This search looked among 10 films that contain magnesium for one with a surface energy of 1.1 J/m², within 0.1 J/m², calculating one candidate after another with PET-OMAD-S in UPET. The table below lists the mean nearest-neighbour distance of each candidate, taken from earlier calculations.

```
candidate          crystal structure    film  mean nearest-neighbour distance (Å)
MgSnN2(11-20)                  P-6m2   7.5 Å                                2.105
MgZn3O4(11-20)                  P3m1   6.5 Å                                1.902
MgSc2N(10-10)               P6_3/mmc  11.1 Å                                2.390
MgCd2S3(010)                    Imm2  18.4 Å                                2.458
Mg2Zn2SeS3(11-20)               P3m1   5.9 Å                                2.331
SrMg(110)                  CsCl type  11.8 Å                                3.467
MgHg4Te5(100)                  I-4m2   4.6 Å                                2.746
Mg3Sn(0001)                 P6_3/mmc  10.3 Å                                3.089
MgHg4S5(11-20)                   R3m   8.4 Å                                2.450
MgGa2SiN4(100)                 I-42m   6.8 Å                                1.816
```

For films that contain magnesium, a larger mean nearest-neighbour distance had mostly gone with a lower surface energy in earlier results, and this was used to decide which candidate to try. For MgHg4S5(11-20), the first candidate, the surface energy came out as 0.3 J/m². Too low, so the search moved to a smaller mean nearest-neighbour distance, choosing MgZn3O4(11-20) at 1.902 Å. It gave 1.1 J/m². This was the crystal that was sought, and the search stopped after two runs.